Finding a wanted shear modulus among crystals of space group Cmcm

Which of 12 crystals of space group Cmcm has a shear modulus of 17.79 GPa, within 3.00 GPa? To answer this, the shear modulus is computed with MACE-MPA-0, using MACE 0.3.16, for one candidate at a time. Earlier calculations give the volume per atom of each candidate, as listed in the following table.

| candidate | volume per atom (Å³) |
|---|---|
| ZrHfAl6 | 17.0 |
| Mo3B | 13.1 |
| AlNiRu | 12.9 |
| MgHf2O5 | 13.6 |
| CoNi2B3 | 7.9 |
| SrZnSO | 18.1 |
| Sr4BiSb | 38.7 |
| ZrPb2 | 25.4 |
| BaCaZr2O6 | 14.5 |
| MgVO3 | 14.6 |
| BaCdSO | 22.5 |
| HfVH3 | 8.5 |

Among crystals of space group Cmcm, a larger volume per atom has mostly gone with a lower shear modulus in earlier results, and the search makes use of this.

For the first candidate, HfVH3, the calculated shear modulus is 28.82 GPa.

The value exceeds the target. The next choice is AlNiRu, which has a larger volume per atom of 12.9 Å³, and the calculation gives 57.99 GPa.

The calculation for AlNiRu does not follow the expected trend and takes the result further from the target. This indicates that more than the volume per atom is involved, and the search carries on. Since the result is above the target, a crystal with a larger volume per atom is chosen next. This is BaCdSO, whose volume per atom is 22.5 Å³, and its result is 18.83 GPa.

That result is within the tolerance, so this is the crystal that was sought.